Search among films with (010) faces for a target ionisation energy

This memo sets out a search among 13 films with (010) faces for an ionisation energy of 4.621 eV within 0.100 eV, calculating one candidate at a time with PBE in GPAW 26.7.0. The crystal structures were relaxed beforehand with PBEsol.

The band gap of each candidate is known from earlier calculations and is listed below.

```
candidate,crystal structure,film,band gap (eV)
AlIn2Sb2As(010),Imm2,6.6 Å,0.251
SrCl2(010),Pnnm,10.0 Å,5.112
Ge3Sn2Te3Se2(010),Cm,8.3 Å,0.619
Si5Ge(010),Imm2,"11.6 Å, H-capped",0.938
Sn2TeS(010),Cm,8.5 Å,0.695
AlGaB2N4(010),Cm,7.1 Å,2.095
GaInAsP(010),Cm,8.1 Å,1.197
ZrTiS4(010),P2_1/m,5.5 Å,0.514
Hf3TiO8(010),Immm,10.1 Å,2.230
HfO2(010),Pca2_1,10.0 Å,3.629
In3Sb2P(010),Imm2,6.7 Å,0.306
Si2N2O(010),Cmc2_1,11.0 Å,3.262
GeSnO4(010),Cmmm,13.1 Å,0.999
```

The selection draws on earlier results for films with (010) faces, in which a larger band gap has mostly been accompanied by a higher ionisation energy.

We began with GaInAsP(010), which gives 5.036 eV. Since the value is too high, the search moves to a smaller band gap and takes Ge3Sn2Te3Se2(010) (0.619 eV), which yields 4.396 eV. From the last two results, a linear estimate puts the target at a band gap of roughly 0.822 eV. Among those left, Si5Ge(010) is nearest with 0.938 eV. It yielded 4.582 eV. The result lies within tolerance of the target of 4.621 eV, so the search closes with this crystal.